Selecting crystals that contain platinum by their density

We sought the crystal among 11 crystals that contain platinum whose density is 3.4 g/cm³, within 0.5 g/cm³. The density was calculated for one candidate at a time with PBEsol in SIESTA.

Each candidate is listed below with its known mean atomic mass.

```
candidate           mean atomic mass (u)
TiZn2Pt (Heusler)                     93
Rb4NiPtH4 (P4/mmm)                    60
PdPtTe2Se2 (Pm)                      119
FeNiPdPt (Pmmm)                      104
MgTiPt2 (P4/mmm)                     116
Au3Pt (I4/mmm)                       196
ScPt3B (Pm-3m)                       128
LiLu2Pt (Heusler)                    138
TaAl2Pt (I4/mmm)                     107
K2PtCl6 (Fm-3m)                       54
PtRh (R-3m)                          149
```

For crystals that contain platinum, earlier results indicate that the density is mostly higher where the mean atomic mass is higher. The choice of candidates follows this trend.

The first candidate was Au3Pt, with a density of 19.6 g/cm³. The last result exceeded the target. We therefore moved to a lower mean atomic mass and calculated Rb4NiPtH4 (60 u), obtaining 4.7 g/cm³. The value was too high. The next candidate, K2PtCl6, has a lower mean atomic mass of 54 u, and it gave 3.6 g/cm³. It is therefore the crystal that was looked for. The search required three runs.